Search among crystals with the zinc-blende structure for a prescribed formation energy

Calculations with LAK in VASP 6.6.1 were performed for one candidate at a time, to identify which of 12 crystals with the zinc-blende structure has a formation energy of -0.568 eV/atom within 0.040 eV/atom.

The mean nearest-neighbour distance of each candidate, taken from earlier calculations, is listed below.

```
candidate  mean nearest-neighbour distance (Å)
TaGe                                     2.559
SiSn                                     2.642
VN                                       1.932
PdSb                                     2.650
GeSn                                     2.709
PtSb                                     2.623
SiGe                                     2.432
AlP                                      2.380
TaC                                      2.100
AlSb                                     2.714
InP                                      2.588
GaN                                      1.975
```

Among crystals with the zinc-blende structure, a larger mean nearest-neighbour distance has mostly gone with a higher formation energy in earlier results, and the selection was made accordingly.

1. The search starts with SiGe, which gives 0.044 eV/atom.
2. The value lies above the target. TaC, whose mean nearest-neighbour distance is smaller at 2.100 Å, was calculated next and gives -0.251 eV/atom.
3. To lower the result, a candidate with a smaller mean nearest-neighbour distance was selected: VN, with 1.932 Å. It gives -0.954 eV/atom.
4. A straight line through the last two points reaches the target at a mean nearest-neighbour distance of about 2.024 Å. Among the candidates not yet calculated, GaN (1.975 Å) is closest and yields -0.688 eV/atom.

The search was stopped after four runs. According to the results so far and the rule used to select candidates, the sought crystal should have a mean nearest-neighbour distance in the range 1.975 Å to 2.100 Å. No untried candidate lies in this range, and the closest value obtained was -0.688 eV/atom, for GaN.